Which of 15 crystals of two elements has a Fermi velocity of 2.96 ×10⁵ m/s, within 0.20 ×10⁵ m/s? We calculate the Fermi velocity one candidate at a time with revPBE in GPAW. The crystal structures were relaxed beforehand with r2SCAN.

Known values of mean atomic mass for the candidates are as follows.

\begin{tabular}{lrr}
\hline
candidate & structure & mean atomic mass (u) \\
\hline
TiMo & Cmme & 72 \\
PdBi & CsCl type & 158 \\
WMo & Cmme & 140 \\
GaMo3 & Cmmm & 89 \\
Ta3Ga & Cmmm & 153 \\
PdBi & NiAs type & 158 \\
NaS & CsCl type & 28 \\
NbMo & Cmme & 94 \\
Mo2N & R-3m & 69 \\
TiMo & CsCl type & 72 \\
Sr2N & R-3m & 63 \\
Ti3Ga & P4/mmm & 53 \\
Ca2N & R-3m & 31 \\
V3Ga & Cmmm & 56 \\
AgMo & Cmme & 102 \\
\hline
\end{tabular}

The choice of the next candidate follows a trend seen in earlier results for crystals of two elements: a higher mean atomic mass mostly accompanies a higher Fermi velocity.

1. First, TiMo (CsCl type) is calculated, yielding 4.10 ×10⁵ m/s.
2. Since the value lies above the target, we choose V3Ga, a crystal with a lower mean atomic mass (56 u). It returns 2.98 ×10⁵ m/s.

After two runs, this crystal is identified as the one sought.